The biaxial strain in the (0001) plane at which Mo2TeSeS2 (P3m1) reaches a desired mean nearest-neighbour distance

This search asks which biaxial strain in the (0001) plane gives Mo2TeSeS2 (P3m1) a mean nearest-neighbour distance of 2.473 Å, to within 0.001 Å. Each step is a rev-vdW-DF2 calculation in VASP 6.6.1. Each candidate setting must come from this list: -3, -2, -1 and 0 %.

A first calculation at 0 % yields 2.493 Å. The current value is too high. It is known that stretching a crystal usually moves its atoms apart, so the search shifts to -2 % and finds 2.480 Å. A straight line through the last two runs reaches the target at about -3.1 %. The nearest available setting is -3 %, and it gives 2.474 Å. That meets the target of 2.473 Å within the tolerance, so no further runs are needed.